# Locating the biaxial strain in the (001) plane at which RbHO (Cmcm) attains a prescribed minimum direct gap

Calculations with PW91 in GPAW 26.7.0 are used to determine the biaxial strain in the (001) plane at which RbHO (Cmcm) attains a minimum direct gap of 3.09 eV, to within 0.01 eV. It should be said that the structures were not relaxed in these calculations but had been relaxed beforehand with PBE. At our disposal are runs at the settings -2, -1, 0, +1 and +2 % and at no others, and it is within this set that the answer has to be found.

A first calculation at 0 % yields 2.99 eV. The value so far lies below the target, but one run alone does not reveal the direction in which to move, so a second is made at -2 %, giving 3.09 eV. With this value inside the tolerance, the search comes to an end.